## Finding the pressure that gives ZnPt2Sn (F-43m) a chosen density

The task is to find the pressure at which ZnPt2Sn (F-43m) has a density of 15.895 g/cm³. A result within 0.060 g/cm³ counts. We use PBEsol in GPAW 26.7.0. We can only run the calculation at a fixed set of settings. These are 0, 4, 8, 12 and 16 GPa.

First try: 0 GPa. This gives 14.662 g/cm³. Physics tells us that pressure raises the density. The value is too low, so we step to 8 GPa. The result is 15.331 g/cm³. From a straight line through the last two results, we expect the target near 14.7 GPa. The nearest setting on offer is 16 GPa. There we get 15.896 g/cm³. This is within the tolerance, and the search ends. In total we made three runs.